Here we search for the biaxial strain in the (001) plane that gives TiNbCN (Cm) an in-plane stress of −3.2 GPa, to within 0.7 GPa. The calculations are done with PET-MAD-S 1.6, using UPET. It helps to know from the start that runs are possible only at -1.5, -0.75, +0.75 and +1.5 % and at no setting in between.

We begin at −1.5 %. This first run gives −7.2 GPa.

The value so far is too low. We know that more stretching needs more tensile stress, so the next setting should lie on the side this points to. We try +0.75 %, which gives 3.4 GPa.

A linear estimate from the last two runs puts the target at about −0.65 %. The nearest setting we can use is −0.75 %, which gives −3.5 GPa.

This is within the tolerance, so we stop. In total the search needed three runs.